Which of 10 crystals that contain copper has a bulk modulus of 165.69 GPa, within 5.00 GPa? We answer this one candidate at a time. Each calculation uses PBEsol in VASP.

The table gives the formation energy for each candidate. These values come from earlier calculations.

| candidate | structure | formation energy (eV/atom) |
|---|---|---|
| Cu2Ir | CdI2 type | 0.072 |
| Al4CuMo | I4/mmm | -0.183 |
| Ni6Cu2C | Fm-3m | -0.005 |
| NbAlCu2 | Heusler | -0.069 |
| TiNbCu2 | Pmmm | 0.009 |
| CuIr2 | P4/mmm | 0.907 |
| Cu3AgI4 | P-43m | -0.294 |
| AlCoCu2 | P4/mmm | -0.212 |
| Al3NiCu | P3m1 | -0.436 |
| AlCuRh2 | P4/mmm | -0.518 |

Earlier results for crystals that contain copper show a pattern. Those with a higher formation energy mostly have a higher bulk modulus. This guides the choice. We start with Al4CuMo. The result is 111.04 GPa. The result lies below the target. So we move to a higher formation energy. Cu2Ir, with 0.072 eV/atom, gives 231.77 GPa. Draw a straight line through the last two points. It meets the target near a formation energy of -0.068 eV/atom. NbAlCu2 is closest, at -0.069 eV/atom, and yields 165.96 GPa. This crystal meets the target of 165.69 GPa. The search stops here.